Which of 11 crystals that contain cadmium has a formation energy of −2.5299 eV/atom, to within 0.0900 eV/atom? To answer this, the formation energy is calculated candidate by candidate with PBE+D3, using SIESTA 5.4.2.

For each candidate, the volume per atom is already known from previous calculations, as the table shows.

| candidate | volume per atom (Å³) |
|---|---|
| Cd2TeSe (C222) | 31.721 |
| Ba4SrCdO6 (Pmmm) | 19.131 |
| Zn3Cd4Te6Se (Cm) | 31.468 |
| Cd4Hg3Te6Se (Cm) | 34.174 |
| MgZnCd2S4 (P222_1) | 23.246 |
| ZnCdSe2 (P-4m2) | 25.335 |
| HgCdSe2 (P3m1) | 28.527 |
| Mg3CdI2N2 (Cmm2) | 22.696 |
| Mg2Cd3HgTe6 (C2) | 34.004 |
| Ba3Sr2CdO6 (Pmmm) | 18.727 |
| Cd2SnO4 (Pbam) | 13.120 |

Earlier results for crystals that contain cadmium show that those with a larger volume per atom mostly also have a higher formation energy, and this guides the choice of the next candidate. We begin with Mg2Cd3HgTe6, and the calculation gives −0.4593 eV/atom. The result is above the target, so we continue with Ba3Sr2CdO6, a candidate with a smaller volume per atom (18.727 Å³), and obtain −2.5585 eV/atom. That agrees with the target of −2.5299 eV/atom closely enough, so this is the crystal in question, and the search stops.